Among 11 crystals of space group Pnnm, a crystal with a maximum zone-centre phonon frequency without LO shift of 343.1 cm⁻¹, within 10.0 cm⁻¹, was sought. Candidates were calculated one after another using PBEsol in VASP 6.6.1.

For each candidate, mean nearest-neighbour distance was available from earlier calculations and is shown here.

| candidate | mean nearest-neighbour distance (Å) |
|---|---|
| ZnCl2 | 2.3891 |
| CaF2 | 2.2441 |
| AlH3 | 1.7123 |
| PtAs2 | 2.4569 |
| FeAs2 | 2.3279 |
| OsS2 | 2.3171 |
| CaCl2 | 2.7195 |
| IrTe2 | 2.6591 |
| CaI2 | 3.0916 |
| CoTe2 | 2.5370 |
| CaBr2 | 2.8699 |

For crystals of space group Pnnm, earlier results indicated that maximum zone-centre phonon frequency without LO shift mostly fell as mean nearest-neighbour distance rose, with a larger mean nearest-neighbour distance giving a lower maximum zone-centre phonon frequency without LO shift. Candidates were chosen accordingly.

1. For the first candidate, PtAs2, the calculated maximum zone-centre phonon frequency without LO shift was 284.0 cm⁻¹.
2. To bring the value up toward the target, ZnCl2 was taken next for its smaller mean nearest-neighbour distance of 2.3891 Å. The result was 299.7 cm⁻¹.
3. The value was too low. The search moved to a smaller mean nearest-neighbour distance with FeAs2 (2.3279 Å), which gave 341.8 cm⁻¹.

This crystal was within the tolerance of the target, and the search ended after three runs.